# Searching over strain along [010] under uniaxial stress for a target density in TiVO4 (Cmmm)

For TiVO4 (Cmmm) I wanted the strain along [010] under uniaxial stress at which the density reaches 4.285 g/cm³, within 0.004 g/cm³. I searched for it with MACE-MPA-0 calculations in MACE. Runs can be done at -3, -2, -1 and 0 % and at no other setting.

The search began at -2 %, with a result of 4.315 g/cm³.

At this point the result was too high. It is known that stretching a crystal usually lowers its density, and that told me which side to search on. The next setting was 0 %, with a result of 4.257 g/cm³.

Following a straight line through the last two runs leads to about -1.0 %. The nearest available setting, -1 %, gave 4.287 g/cm³.

Since this lies within the tolerance, no further runs were needed. The search took three runs in total.

The table below lists every run described above, in the order in which I made them.

```
strain (%),density (g/cm³)
-2,4.315
0,4.257
-1,4.287
```